The goal is a volume per atom of 10.6 Å³ for AlN (zinc blende), within 0.2 Å³. We vary the share of Al replaced by Sc and calculate with PET-OMat-S in UPET. Calculations are available only at 0, 25, 50, 75 and 100 %.

A first run at 75 % yields 13.6 Å³. Too high so far. With one run, the way is unclear. We test 100 %, which gives 14.7 Å³. A straight line through the last two runs reaches the target at about 7 %. The nearest available setting is 0 %. It gives 10.7 Å³. The tolerance is met, and the search ends here.